The effective electron mass of crystals of four elements and the choice of a crystal

Calculations with PBE in VASP are used to find which of 12 crystals of four elements has an effective electron mass of 0.18 mₑ, within 0.02 mₑ. They are made for one candidate at a time. The following table gives, for each candidate, the band gap obtained in earlier calculations.

| candidate | structure | band gap (eV) |
|---|---|---|
| Al2Ga3InP6 | P3m1 | 1.116 |
| LiZr2SbO6 | P4/mmm | 1.469 |
| HfGaN2F | P-6m2 | 1.521 |
| ScAl2BP4 | P3m1 | 0.819 |
| AlGa4InP6 | P3m1 | 0.934 |
| SrCdTeO | Cmcm | 0.295 |
| Si4GeC3O16 | C2 | 5.143 |
| Y2AlGaN4 | Pmm2 | 1.220 |
| Mg2ZrHfO6 | I4/m | 2.032 |
| RbLiTa2O6 | Pmm2 | 2.202 |
| Al2Ga3SbAs4 | Imm2 | 0.371 |
| K4AgAuBi2 | C2/m | 0.800 |

Among crystals of four elements, a larger band gap has mostly gone together with a larger effective electron mass in earlier results, and the search makes use of this. The search starts with RbLiTa2O6. Its effective electron mass is 0.49 mₑ. This is too high, so the next candidate should have a smaller band gap: Al2Ga3SbAs4, with a band gap of 0.371 eV. It gives 0.04 mₑ. The two latest results, taken on a straight line, point to a band gap of roughly 0.941 eV. We choose AlGa4InP6, whose band gap of 0.934 eV is the nearest remaining, and obtain 0.19 mₑ. This crystal is therefore the one we were looking for.